# Exercise: finding a target electron affinity among films with (11-20) faces

Using VASP with r2SCAN, we calculate the electron affinity of 15 films with (11-20) faces, one at a time, looking for a value of 4.22 eV within 0.05 eV. Earlier calculations give the band gap of each candidate, as listed in the table below.

| candidate | crystal structure | film | band gap (eV) |
|---|---|---|---|
| Al2InAs3(11-20) | P3m1 | 4.1 Å | 2.187 |
| Cd3SeS2(11-20) | P-3m1 | 3.9 Å | 1.346 |
| MgZnO2(11-20) | R3m | 4.8 Å | 2.443 |
| GaAlN2(11-20) | R3m | 6.3 Å | 2.428 |
| Ge3Sn(11-20) | R3m | 8.3 Å, H-capped | 1.013 |
| Zr2HfS6(11-20) | P-3m1 | 4.7 Å | 0.628 |
| In3AsP2(11-20) | P3m1 | 6.3 Å | 0.867 |
| SnPbSe2(11-20) | R-3m | 13.0 Å | 0.921 |
| Zn2HgTe3(11-20) | P3m1 | 6.6 Å | 1.679 |
| GaInSb2(11-20) | R3m | 6.7 Å | 0.297 |
| CdPbSeS(11-20) | R3m | 6.1 Å | 1.888 |
| CaCN2(11-20) | R-3m | 3.7 Å | 3.997 |
| Cd2HgS3(11-20) | P3m1 | 8.3 Å | 1.650 |
| Ga2In2AsN3(11-20) | R3m | 7.1 Å | 0.599 |
| GaInAsN(11-20) | P3m1 | 7.5 Å | 0.832 |

Earlier results for films with (11-20) faces show that those with a larger band gap mostly have a smaller electron affinity, and we use this to guide the choice. The first candidate is In3AsP2(11-20), whose electron affinity comes out at 4.46 eV. The value lies above the target, and the next choice is therefore Cd3SeS2(11-20), with a larger band gap of 1.346 eV. Its result is 4.19 eV. The target of 4.22 eV is met within the tolerance, so this is the crystal we wanted.